Picking one of the crystals that contain nitrogen by its volume per atom

We want to find, among 11 crystals that contain nitrogen, one with a volume per atom of 15.914 Å³, give or take 0.400 Å³. I calculate the volume per atom with PBE+D3 in VASP 6.6.1 for one candidate after the other.

We already know the mean atomic mass of all the candidates. They are listed here:

```json
[
  {"candidate": "AlBPN (R3m)", "mean atomic mass (u)": 20.7},
  {"candidate": "AlN (WC type)", "mean atomic mass (u)": 20.5},
  {"candidate": "Au4NF (P-43m)", "mean atomic mass (u)": 136.8},
  {"candidate": "Al3InN4 (Pm-3m)", "mean atomic mass (u)": 31.5},
  {"candidate": "In2AsN (P-4m2)", "mean atomic mass (u)": 79.6},
  {"candidate": "InN (zinc blende)", "mean atomic mass (u)": 64.4},
  {"candidate": "InAlN2 (P4/mmm)", "mean atomic mass (u)": 42.5},
  {"candidate": "AlN (rock salt)", "mean atomic mass (u)": 20.5},
  {"candidate": "GaAlN2 (P-4m2)", "mean atomic mass (u)": 31.2},
  {"candidate": "GaIn2N3 (P-3m1)", "mean atomic mass (u)": 56.9},
  {"candidate": "SnH5CN2Cl3 (Amm2)", "mean atomic mass (u)": 22.5}
]
```

In earlier results for crystals that contain nitrogen, the ones with a higher mean atomic mass were mostly also the ones with a larger volume per atom, and that guided the order of the search.

The first calculation, for In2AsN, gave 21.608 Å³. Since the result is above the target, I moved to a lower mean atomic mass and took Al3InN4 (31.5 u), which gave 9.660 Å³. Drawing a straight line through the last two results, the target should lie near a mean atomic mass of 56.7 u. The closest remaining candidate is GaIn2N3 (56.9 u), which gave 11.711 Å³. The value is too low, so the next choice was InN, whose mean atomic mass is higher at 64.4 u. It came out at 15.843 Å³. That matches the target of 15.914 Å³ within the tolerance, so this is the crystal I was looking for. It took four runs to find it.